Screening crystals of space group Pm that contain nitrogen for a given band gap

This section searches 11 crystals of space group Pm that contain nitrogen for a band gap of 4.532 eV, with a tolerance of 0.200 eV. The band gap of each candidate is computed in turn with VASP at the r2SCAN level. Structural relaxation had been carried out beforehand with PBEsol.

For all candidates the mean atomic mass is known in advance. The values are:

| candidate | mean atomic mass (u) |
|---|---|
| AlGa2InP2N2 | 46.40 |
| TaNbCN | 74.97 |
| Si5GeN8 | 23.22 |
| AlGa2InP3N | 48.52 |
| Al2Ga2SbN3 | 44.65 |
| Al2GaBN4 | 23.82 |
| Sc2GaBN4 | 28.31 |
| AlB3N4 | 14.43 |
| Si2Ge3SnN8 | 36.06 |
| Hf3Si3N8 | 52.27 |
| Al2Ga2Sb3N | 71.59 |

For crystals of space group Pm that contain nitrogen, earlier results indicate that the band gap is mostly smaller when the mean atomic mass is higher. This rule guided the next choice.

Al2GaBN4 is calculated first. Its band gap is 4.213 eV. Because the result is too low, Si5GeN8 is calculated next, as its mean atomic mass of 23.22 u is lower. It gives 4.631 eV. The result matches the target of 4.532 eV, so this is the crystal sought. The search took two runs.